A search of films that contain lithium for a specified ionisation energy

We sought, among 8 films that contain lithium, a crystal with an ionisation energy of 3.1 eV to within 0.1 eV. Candidates were calculated one after another with PBE+D3(BJ) using CP2K. Prior to these calculations, the geometries were relaxed with PBEsol. For each candidate, the band gap is already available from earlier calculations and is given in the table below.

| candidate | crystal structure | film | band gap (eV) |
|---|---|---|---|
| NaLiCl2(11-20) | R-3m | 5.6 Å | 4.28 |
| LiAgF4(001) | P2_1/c | 4.0 Å | 1.68 |
| Sr2Li2TeC(100) | Pmn2_1 | 8.2 Å | 0.30 |
| Na3LiAgBr2Cl3(100) | Imm2 | 7.9 Å | 2.39 |
| Li2SnN2(10-11) | P-3m1 | 10.0 Å | 0.78 |
| LiAgTe(110) | half-Heusler | 9.2 Å | 1.21 |
| LiGaS2(100) | Pna2_1 | 6.5 Å | 2.46 |
| LiZnN(110) | half-Heusler | 10.3 Å | 0.65 |

The choice of candidates was guided by earlier results for films that contain lithium, in which a larger band gap mostly goes with a higher ionisation energy.

1. The first candidate, Sr2Li2TeC(100), gives an ionisation energy of 2.3 eV.
2. Since the result is too low, Li2SnN2(10-11), whose band gap is larger at 0.78 eV, was calculated next, giving 3.1 eV.

As this value matches the target within the tolerance, the search ends with this crystal, after two runs in total.